### Biaxial strain in the (001) plane needed for a given band gap in Ga4As3P (I-42m)

The question here is at which biaxial strain in the (001) plane the band gap of Ga4As3P (I-42m) reaches 0.572 eV, within 0.009 eV. It is answered with PBE calculations in VASP. For this question the available runs cover -4.5, -3, -1.5 and 0 % only.

The opening run is made at -3 % and comes out at 0.632 eV.

Since the result is too high and one run cannot indicate the direction, -4.5 % is tried next, with the result 0.680 eV.

A straight line through the last two runs reaches the target at about -1.1 %. The nearest available setting is -1.5 %, which gives 0.570 eV.

The result lies within the allowed deviation from the target, so the search ends after three runs.